## A band gap target and a screen of crystals of the CsCl type

The question is which of 11 crystals of the CsCl type has a band gap of 3.75 eV, within 0.20 eV. The band gap is calculated with HSE06 in the unnamed plane-wave code, one candidate at a time. Each candidate's mean atomic mass is already available and listed here.

| candidate | mean atomic mass (u) |
|---|---|
| KF | 29 |
| CsH | 67 |
| LaN | 76 |
| KI | 83 |
| RbBr | 83 |
| KBr | 60 |
| KCl | 37 |
| AgBr | 94 |
| MgO | 20 |
| RbCl | 60 |
| AgF | 63 |

Earlier results for crystals of the CsCl type show that those with a higher mean atomic mass mostly have a smaller band gap, which helps guide the choice.

For KF, the first candidate, the calculation gives 8.60 eV. Since the result is above the target, I picked CsH, with a higher mean atomic mass of 67 u, and got 3.62 eV. This crystal matches 3.75 eV within tolerance, which ends the search.